**Searching crystals that contain nitrogen for a chosen volume per atom**

The question is which of 13 crystals that contain nitrogen reaches a volume per atom of 14.4 Å³, to within 0.4 Å³. Each candidate is calculated separately with PBE, using VASP. The mean atomic mass is known for all candidates and is given below.

| candidate | structure | mean atomic mass (u) |
|---|---|---|
| Zr2AlN3 | P3m1 | 41.91 |
| AlN | I-43m | 20.49 |
| Al2GaN3 | R-3m | 27.62 |
| Al2InN3 | Pmmm | 35.13 |
| BiN | Cmmm | 111.49 |
| VN | I4mm | 32.47 |
| Al5N | P-62m | 24.82 |
| VAl2N3 | P-3m1 | 24.49 |
| Ti5WN6 | P-3m1 | 42.27 |
| GdN | P6_3/mmc | 85.63 |
| Li2ZrN3 | P4/mmm | 24.52 |
| Ga3N2 | R-3c | 47.44 |
| Ge2N | I4_1/amd | 53.09 |

For crystals that contain nitrogen, earlier results give a useful rule: when the mean atomic mass is higher, the volume per atom is mostly larger too. The choice below follows this rule. The first candidate is VN. Its volume per atom comes out as 8.8 Å³. The value is short of the target, so a crystal with a higher mean atomic mass comes next. For Ge2N, with 53.09 u, the result is 14.3 Å³. This crystal meets the target of 14.4 Å³ within the tolerance. The search ends here, after two runs.